This section searches 14 crystals of two elements for a crystal with a volume per atom of 9.32 Å³, to within 0.80 Å³. Each candidate in turn is calculated in the unnamed plane-wave code with revPBE+D4.

Each candidate's mean atomic mass is known beforehand and appears in the table below.

```
candidate,mean atomic mass (u)
GaAs (zinc blende),72.32
CoO (rock salt),37.47
LiO (CsCl type),11.47
CdO (rock salt),64.20
MnS (rock salt),43.50
SnS (rock salt),75.38
HgS (rock salt),116.33
BaS (rock salt),84.70
YSb (rock salt),105.33
HfC (rock salt),95.25
SnSb (rock salt),120.23
GaP (zinc blende),50.35
PbS (rock salt),119.63
HfO2 (Pca2_1),70.16
```

Within crystals of two elements, earlier results show the volume per atom mostly rising as the mean atomic mass does, so that a higher mean atomic mass points to a larger volume per atom. This guides the selection. We begin with HgS, which gives 20.51 Å³. Since the value exceeds the target, the search moves to HfO2, whose mean atomic mass of 70.16 u is lower. Its result is 11.22 Å³. According to a straight line through the two most recent results, the target corresponds to a mean atomic mass of about 60.72 u. Of the crystals not yet calculated, CdO, with 64.20 u, lies nearest, and it gives 13.22 Å³. The result for CdO moved away from the target, against the rule of thumb, so the mean atomic mass is evidently not all that counts. The search therefore continues. Since the value exceeds the target, the search moves to GaP, whose mean atomic mass of 50.35 u is lower. Its result is 19.73 Å³. The step to GaP did not bring the value closer to the target, despite the rule of thumb. Evidently the mean atomic mass is not the only factor, and the search proceeds. With the last value too high, LiO is taken next, as its mean atomic mass (11.47 u) is lower. The calculation yields 7.67 Å³. The result lies below the target. The next candidate therefore has a higher mean atomic mass, namely CoO at 37.47 u, and gives 9.45 Å³. This crystal is the one sought, and the search ends after six runs.